This search addresses the biaxial strain in the (0001) plane at which MgZnSe2 (P3m1) attains a strain normal to the plane of -1.162 % (tolerance 0.100 %), using GPAW 26.7.0 at the PBE level. Only the settings -1.6, -0.8, +0.8 and +1.6 % were accessible to the calculations.

An initial run at +0.8 % yields -0.572 %. The value obtained so far was too high. Since a crystal that is stretched in a plane usually gets thinner across it, the search was moved to +1.6 %, where -1.144 % was obtained. The result falls within the tolerance, and the search was terminated at this point.